## Selection of a crystal by Debye temperature among crystals with the rock-salt structure that contain antimony

This section searches 8 crystals with the rock-salt structure that contain antimony for a Debye temperature of 201.08 K, within 2.00 K. Calculations are done individually with VASP, using PBEsol.

The mean atomic mass of each candidate is already known and is listed below.

```
candidate  mean atomic mass (u)
SiSb                         75
YSb                         105
SnSb                        120
GdSb                        140
LaSb                        130
ZrSb                        106
GeSb                         97
PtSb                        158
```

For crystals with the rock-salt structure that contain antimony, earlier results indicate that a higher mean atomic mass mostly goes with a lower Debye temperature. The next candidate is chosen on this basis. The first candidate is GeSb. Its Debye temperature comes out as 267.12 K. Too high. Moving to a higher mean atomic mass, the next run is GdSb (mean atomic mass 140 u), with a result of 226.64 K. The result exceeds the target. The next candidate has a higher mean atomic mass: PtSb (158 u), which gives 199.79 K. This is the required crystal. The search is complete after three runs.